At which share of S replaced by Se does the effective hole mass of Li2MgSnS4 (Pc) come to 0.909 mₑ, within 0.010 mₑ? I tried to answer this with r2SCAN calculations in VASP. The settings available to me were limited to 12.5, 50, 75 and 100 %.

My first run, at 100 %, gives 0.644 mₑ. Because I had started at an extreme setting and fallen short, there was only one direction left to go. I moved to 50 % and obtained 0.722 mₑ.

That step went the right way but not far enough, so I went further, to 12.5 %. It gives 0.914 mₑ. This falls within the tolerance, and I stopped there.